Our target is a lattice parameter c of 3.2460 Å for Ga2BiAs (P-4m2), with a tolerance of 0.0040 Å. The quantity to vary is the pressure. Calculations are done with r2SCAN in the unnamed plane-wave code. Only the settings 0, 0.5, 1, 1.5 and 2 GPa are available for the calculations.

The first run is at 0 GPa. It gives 3.2740 Å.
We have a value that is too high. It is known that pressure usually shortens the lattice parameters. That points the search toward 1 GPa. With 1 GPa we obtain 3.2349 Å.
The linear estimate is 0.72 GPa. Of the available settings, 0.5 GPa is nearest. It yields 3.2537 Å.
No available setting meets the tolerance. The target 3.2460 Å falls between the results for 0.5 GPa and 1 GPa, which are neighbours. We report 0.5 GPa as the closest, giving 3.2537 Å. Linear interpolation puts the target near 0.70 GPa.